### Selecting among crystals of space group Amm2 that contain carbon a crystal with a chosen maximum zone-centre phonon frequency without LO shift

We wish to identify which of 9 crystals of space group Amm2 that contain carbon comes within 30 cm⁻¹ of a maximum zone-centre phonon frequency without LO shift of 487 cm⁻¹. Each candidate is calculated separately in SevenNet with SevenNet-l3i5.

Before we begin, it is helpful to see the mean nearest-neighbour distance of each candidate. The values in the table come from earlier calculations.

```
candidate  mean nearest-neighbour distance (Å)
Nb7WCN5                                  2.180
RbB3C5                                   1.653
LaDyNi2C4                                1.852
BaB3C5                                   1.646
V7WCN5                                   2.010
Ta7WCN5                                  2.166
Si3SnC4                                  1.929
Nb2WCN2                                  2.206
TaNb2C3                                  2.278
```

Earlier results for crystals of space group Amm2 that contain carbon show that those with a larger mean nearest-neighbour distance mostly have a lower maximum zone-centre phonon frequency without LO shift. We use this trend to guide our choice.

1. For the first run we choose Nb7WCN5, and obtain 572 cm⁻¹.
2. Since the value is too high, the next candidate should have a larger mean nearest-neighbour distance. We take Nb2WCN2 (2.206 Å) and find 593 cm⁻¹.
3. Here the rule of thumb fails: the result for Nb2WCN2 is further from the target. The mean nearest-neighbour distance is a useful guide, but not a complete one. We are above the target, so we look for a larger mean nearest-neighbour distance. The choice falls on TaNb2C3, with 2.278 Å, which gives 500 cm⁻¹.

This crystal meets the target within the tolerance, which concludes the search.